A crystal with a band gap of 0.6 eV, within 0.1 eV, was searched for among 8 crystals of space group P-3m1. To this end, the band gap was computed with GPAW, using TASK, for one candidate at a time. Prior to these calculations, all structures were relaxed at the r2SCAN+D3(BJ) level.

Values of the mean atomic mass, available for all candidates beforehand, are collected below.

| candidate | mean atomic mass (u) |
|---|---|
| MoSeS | 69 |
| BeS | 21 |
| Pt3SnS8 | 80 |
| WSeS | 98 |
| PtSn3S8 | 67 |
| BeTe | 68 |
| BeSe | 44 |
| CdH2O2 | 29 |

For crystals of space group P-3m1, earlier results indicate that the band gap is mostly smaller when the mean atomic mass is higher. This relation was applied in selecting the candidates.

For CdH2O2, the first candidate, the band gap was calculated as 3.5 eV. The value being above the target, the next candidate was MoSeS, which has a higher mean atomic mass (69 u). It gave 0.6 eV. This crystal matches the target of 0.6 eV within the tolerance and was accordingly taken as the result of the search.